Which strain along [001] under uniaxial stress gives the wanted band gap for CaCO3 (Pnma)

Target: a band gap of 4.757 eV for CaCO3 (Pnma), within 0.004 eV. I vary the strain along [001] under uniaxial stress and calculate with PBE, using VASP 6.6.1. Only -2, -1, 0, +1 and +2 % can be computed, so I stay with those.

I start at 0 %. It gives 4.715 eV. That is below the target. I cannot yet tell the direction, so I run -1 % as well. Result: 4.736 eV.

A straight line through the last two runs reaches the target at about -2.0 %. The nearest setting available is -2 %, which gives 4.755 eV. That meets the target of 4.757 eV, and I end the search.